Here the aim was a maximum zone-centre phonon frequency without LO shift of 662.0 cm⁻¹, within 20.0 cm⁻¹, among 12 crystals of space group P-4m2. Each candidate was calculated in turn at the SevenNet-0+D3(BJ) level in SevenNet.

Each candidate's mean atomic mass, known in advance, appears in the table below.

| candidate | mean atomic mass (u) |
|---|---|
| GaInSb2 | 107.02 |
| Al4Sb3P | 63.02 |
| In4Sb3P | 106.94 |
| GaBSb2 | 81.01 |
| Al4BiSb3 | 85.27 |
| Al2BiAs | 84.47 |
| Zr3GeO8 | 39.52 |
| YNbO4 | 40.97 |
| ZrHfO4 | 55.62 |
| HgCdTe2 | 142.05 |
| Ga4Sb3P | 84.39 |
| Ga4BiSb3 | 106.64 |

Earlier results for crystals of space group P-4m2 show that those with a higher mean atomic mass mostly have a lower maximum zone-centre phonon frequency without LO shift, and this trend guided the choice of candidates.

1. With GaInSb2 as the first candidate, the maximum zone-centre phonon frequency without LO shift is 184.3 cm⁻¹.
2. The result falls short of the target. Moving to a lower mean atomic mass, we calculated Zr3GeO8 (39.52 u) and obtained 674.1 cm⁻¹.

Accordingly, this is the crystal being sought, found after two runs.